Using PET-MAD-S 1.6 in UPET, we calculate the maximum zone-centre phonon frequency without LO shift of 10 crystals of space group Imm2 one by one until we find a maximum zone-centre phonon frequency without LO shift of 160.5 cm⁻¹ within 20.0 cm⁻¹. The table lists the mean atomic mass of the candidates, which is known in advance.

```
candidate    mean atomic mass (u)
Hf2Nb3SiCN3                  71.8
Zn3CdHgSe5                   90.4
Ti2NbWO8                     41.7
Ga2In3As2P3                  72.7
ZrTiNbN3                     45.7
Al2SbAs2P                    59.4
SrGa2In2                     91.3
GePbC14                      28.0
LaZn2Si2                     65.2
ZnCd2Te3                    112.2
```

In earlier work on crystals of space group Imm2, crystals with a higher mean atomic mass mostly had a lower maximum zone-centre phonon frequency without LO shift. We rely on this trend, within crystals of space group Imm2, to pick the next candidate. Our first candidate, GePbC14, gives 1206.7 cm⁻¹. The value exceeds the target, so ZnCd2Te3, with a higher mean atomic mass of 112.2 u, comes next and gives 173.0 cm⁻¹. We have found the crystal we were looking for, after two runs.